This entry documents a search for the pressure at which Sc2ZnSi (P4/mmm) attains a volume per atom of 16.475 Å³ (tolerance 0.050 Å³), using PBEsol in GPAW 26.7.0. The search is restricted to the computed settings, namely 0, 1.5, 3, 4.5 and 6 GPa.

The first run, at 0 GPa, gives 17.511 Å³. As pressure lowers the volume per atom, and the value obtained so far was too high, the search continued with 1.5 GPa. The result was 17.227 Å³.

A linear estimate from the last two results places the target near 5.5 GPa. The closest setting, 6 GPa, gives 16.491 Å³. The search therefore ends, having required three runs in total.